Which of 12 crystals with the half-Heusler structure has a maximum zone-centre phonon frequency without LO shift of 108 cm⁻¹, within 9 cm⁻¹? Candidates are calculated one after another with r2SCAN in VASP 6.6.1.

Below, the mean nearest-neighbour distance of each candidate is given as found in earlier calculations.

```
candidate  mean nearest-neighbour distance (Å)
HfIrSb                                  2.7250
YNiBi                                   2.7956
PtRhSi                                  2.4353
MgAuSn                                  2.7869
CuPtSb                                  2.6384
PtIrSi                                  2.4436
YPtSb                                   2.8514
NbRhSi                                  2.5446
CsNaSe                                  3.4096
HfAlPd                                  2.6726
YPdGe                                   2.7687
CaHgBi                                  3.1301
```

In earlier results for crystals with the half-Heusler structure, crystals whose mean nearest-neighbour distance is larger mostly had a lower maximum zone-centre phonon frequency without LO shift. The search follows this rule within the family.

The search opens with CuPtSb, whose maximum zone-centre phonon frequency without LO shift comes out as 175 cm⁻¹. With the result too high, YPtSb is chosen for its larger mean nearest-neighbour distance of 2.8514 Å. It returns 184 cm⁻¹. Contrary to the rule of thumb, YPtSb lands further from the target. Other factors besides mean nearest-neighbour distance play a part. With the result too high, CaHgBi is chosen for its larger mean nearest-neighbour distance of 3.1301 Å. It returns 138 cm⁻¹. The last two points, taken on a straight line, suggest a mean nearest-neighbour distance of about 3.3119 Å. The best remaining match is CsNaSe, with 3.4096 Å, and its result is 111 cm⁻¹. With this result, the crystal sought has been found, and the search stops after four runs.